Using PBE+D3(BJ) in VASP, we calculated the electron affinity of one candidate at a time, looking among 11 sheets that contain oxygen for a value of 2.078 eV within 0.200 eV.

From earlier calculations, the band gap was available for all candidates, as shown here.

| candidate | form | band gap (eV) |
|---|---|---|
| Si3As2O9 | 2 layers | 5.1 |
| Nb2O5 | 2 layers | 2.9 |
| MgCdH4O4 | 2 layers | 2.5 |
| AlClO | 3 layers | 5.8 |
| CaH2O2 | single layer | 3.7 |
| NbI2O | single layer | 0.8 |
| ZnSn2O3 | single layer | 2.3 |
| Hg6Si2O7 | 2 layers | 1.7 |
| MnC2O6 | 2 layers | 1.7 |
| PbO | 2 layers | 2.4 |
| Bi2BrClO2 | single layer | 2.6 |

Earlier data on sheets that contain oxygen showed a larger band gap mostly paired with a smaller electron affinity. The next candidate was chosen with this in mind. A first run was made for Nb2O5, giving 6.418 eV. The last value exceeded the target, so AlClO, with its larger band gap of 5.8 eV, was calculated next, giving 2.033 eV. This crystal fell within the tolerance, so the search was complete after two runs.